We look for a crystal with an electron affinity of 4.052 eV, give or take 0.070 eV, among 9 films with (100) faces. The electron affinity is computed for one candidate after another, with optB88-vdW in SIESTA. Before these calculations, all structures were relaxed with r2SCAN. Earlier calculations give the band gap of each candidate, listed below.

```
candidate           crystal structure             film  band gap (eV)
LiC(100)                         Immm           10.9 Å            3.3
YClO(100)                      P4/nmm            9.7 Å            4.4
AlGa2Sb3(100)                    Imm2            6.5 Å            0.2
Mg2Cd2HgTeSe4(100)                 C2            4.8 Å            1.4
LaZnSbO(100)                   P4/nmm            4.2 Å            0.7
Sr2TiSnO6(100)                 P4/mbm            5.7 Å            2.7
Ge(100)                      P4_32_12  8.9 Å, H-capped            1.2
AlIn2As3(100)                   I-4m2           10.5 Å            0.9
AlGa4As5(100)                    Imm2            6.0 Å            0.4
```

In earlier results for films with (100) faces, the ones whose band gap is larger mostly have an electron affinity that is smaller, so the band gap is a useful guide here.

To start, we calculate Ge(100) and get 3.951 eV.

Below the target. AlIn2As3(100) has a smaller band gap, 0.9 eV, and gives 4.096 eV.

That fits the target of 4.052 eV, so this crystal is the answer.